This memo reports a search for the share of As replaced by Sb at which GaAs (zinc blende) has a mean nearest-neighbour distance of 2.7105 Å, to within 0.0100 Å. All runs use PBE in SIESTA. Only the following settings can be checked: 0, 25, 50, 75 and 100 %.

A first calculation at 75 % returns 2.6110 Å. That is too low, and one run does not show which way to go. A second run at 100 % gives 2.7039 Å. The result meets the target (2.7105 Å) within tolerance. Search complete.